### Searching among crystals that contain bismuth for a crystal with a target volume per atom

Target: a volume per atom of 34.51 Å³, within 0.90 Å³, among 12 crystals that contain bismuth. Method: PBEsol in GPAW, one candidate per run.

The following table lists the candidates with their mean atomic mass, which is known beforehand.

| candidate | structure | mean atomic mass (u) |
|---|---|---|
| InAg9AuBi | Pm | 124 |
| BaHgBi | P-6m2 | 182 |
| NiSiBi2O6 | R3 | 60 |
| Cs2AgBiCl6 | Fm-3m | 80 |
| KLaTiBiO6 | F-43m | 53 |
| Sr4Bi3 | I-43d | 140 |
| Ba2Hf2Bi3Br3 | P-6m2 | 150 |
| Ba4Bi3 | I-43d | 168 |
| TlBi | P4/mmm | 207 |
| InBiSe | P3m1 | 134 |
| AlIn4BBi4P2 | C222 | 116 |
| Tl2BiAsCl8 | Immm | 81 |

Earlier results for crystals that contain bismuth show that those with a higher mean atomic mass mostly have a larger volume per atom. This guides the choice of the next candidate. We start with AlIn4BBi4P2. Its volume per atom comes out as 29.16 Å³. The result lies below the target, which points to a higher mean atomic mass. The next candidate is Ba2Hf2Bi3Br3, with 150 u, and it gives 31.66 Å³. Joining the last two results by a straight line gives a mean atomic mass of roughly 189 u for the target. The nearest candidate left is BaHgBi (182 u), and it gives 34.97 Å³. The result for BaHgBi, 34.97 Å³, meets the target, and the search ends there after three runs.